Using PBE in VASP 6.6.1, I calculated the density of states near the Fermi level for one candidate at a time, to find which of 9 crystals that contain scandium reaches 0.65 states/eV per atom within 0.01 states/eV per atom.

Below is the mean atomic mass of every candidate, which did not need to be calculated:

| candidate | mean atomic mass (u) |
|---|---|
| NaScNb2O6 (P4/mmm) | 35 |
| Sc4AlInFe2 (Pmmm) | 54 |
| Li2ScTaSe4 (P2/m) | 69 |
| Sc3NiBC3 (Cm) | 30 |
| ScGaGe (P6_3/mmc) | 62 |
| Sc3InN (Pm-3m) | 53 |
| ScN (rock salt) | 29 |
| Sc2Tl (P6_3/mmc) | 98 |
| Sc2Ni3Ru3C2 (P-4m2) | 59 |

Earlier results for crystals that contain scandium show that those with a higher mean atomic mass mostly have a higher density of states near the Fermi level. I used this to guide the choice of candidates.

1. The search began with Sc3NiBC3, which gave 0.39 states/eV per atom.
2. The result being too low, the next candidate was Sc3InN, which has a higher mean atomic mass (53 u). It gave 0.49 states/eV per atom.
3. On a straight line through the two latest results, the target corresponds to a mean atomic mass of about 90 u. Among the remaining crystals, Sc2Tl is closest at 98 u. It gave 1.45 states/eV per atom.
4. The last two results, taken on a straight line, point to a mean atomic mass of about 60 u. With 59 u, Sc2Ni3Ru3C2 comes nearest of the remaining candidates, and its result was 0.65 states/eV per atom.

This crystal is therefore the one sought, found after four runs.